**Adjusting share of Br replaced by I to reach a chosen Debye temperature in CsBr (CsCl type)**

Calculations with PBEsol in VASP were used to find the share of Br replaced by I that brought the Debye temperature of CsBr (CsCl type) to 134 K, within 1 K. Only the settings 0, 25, 50, 75 and 100 % were available for runs.

The series began at 50 %, with a result of 129 K. Since the value was too low and one run gave no direction, the next run was placed at 100 %. Result: 120 K. A straight line through the last two runs reached the target at about 22 %. The nearest available setting was 25 %, which gave 134 K. The search ended here, since the result was inside the tolerance. Total: three runs.